This section searches 13 crystals of space group R3 for a maximum zone-centre phonon frequency without LO shift of 470 cm⁻¹, within 20 cm⁻¹. Each candidate is calculated in turn with PET-MAD-S 1.6 in UPET 0.3.1. For each candidate, the mean nearest-neighbour distance is already known from previous calculations. The table collects these values.

```
candidate  mean nearest-neighbour distance (Å)
Ru4SiSn3                                  2.51
K6TaNbSe8                                 2.75
Li2TaNbS6                                 2.35
Ga7As3P4                                  2.38
Ru4SiPb3                                  2.51
Zr6CN3                                    2.27
Ag3SBr                                    2.58
V2CuHO6                                   1.68
MgCdGe2O6                                 1.93
Li2ZrWO6                                  1.94
Ag3SI                                     2.64
Ag3SCl                                    2.54
Ta3V3GaGe                                 2.54
```

For crystals of space group R3, earlier results link mean nearest-neighbour distance and maximum zone-centre phonon frequency without LO shift. A higher value of one mostly comes with a lower value of the other. The choice of candidates follows this.

1. Candidate 1 is V2CuHO6, with a maximum zone-centre phonon frequency without LO shift of 1253 cm⁻¹.
2. This result is too high. A crystal with a larger mean nearest-neighbour distance is therefore next. This is Ru4SiSn3, with a mean nearest-neighbour distance of 2.51 Å. It gives 349 cm⁻¹.
3. A linear estimate gives about 2.40 Å for the mean nearest-neighbour distance. Among the remaining crystals, Ga7As3P4 at 2.38 Å is nearest. It gives 359 cm⁻¹.
4. This result is too low. A crystal with a smaller mean nearest-neighbour distance is therefore next. This is Zr6CN3, with a mean nearest-neighbour distance of 2.27 Å. It gives 566 cm⁻¹.
5. The last two results define a straight line. It reaches the target at a mean nearest-neighbour distance of about 2.32 Å. Li2TaNbS6 is nearest among those left, at 2.35 Å, and it gives 460 cm⁻¹.

The result matches the target of 470 cm⁻¹ within the tolerance. The search ends with this crystal.